For ZnSe2C2 (Pc), the pressure giving a lattice parameter a of 4.95 Å within 0.02 Å is sought through PBEsol calculations in VASP. We considered exclusively the values 0, 2, 4, 6 and 8 GPa.

A first calculation at 0 GPa returns 5.26 Å.
Because pressure usually shortens the lattice parameters, a result that is too high points to 2 GPa as the next setting. This run gives 5.13 Å.
Following a straight line through the latest pair of runs points to roughly 4.8 GPa. The calculation at 4 GPa returns 5.02 Å.
From a straight line through the two latest results, the target lies near 5.3 GPa. We use 6 GPa, the closest setting, and obtain 4.94 Å.
This value is within the tolerance, and the search stops here after four runs.